The task is to find the biaxial strain in the (0001) plane that brings the mean nearest-neighbour distance of Hf3SnSe8 (P-3m1) to 2.690 Å, within 0.001 Å. Each run is a calculation with PBE+D3(BJ) in the unnamed plane-wave code. Only the settings -0.8, 0, +0.8 and +1.6 % can be computed. Values between them are not available.

At 0 %, the starting point, the value is 2.680 Å. The current value is too low. We recall that stretching a crystal usually moves its atoms apart. This points to +0.8 % as the next setting, and the calculation gives 2.685 Å. Drawing a straight line through the last two points, we expect the target near +1.60 %. The run at +1.6 %, the nearest setting, gives 2.691 Å. This is within the tolerance. No further run is needed.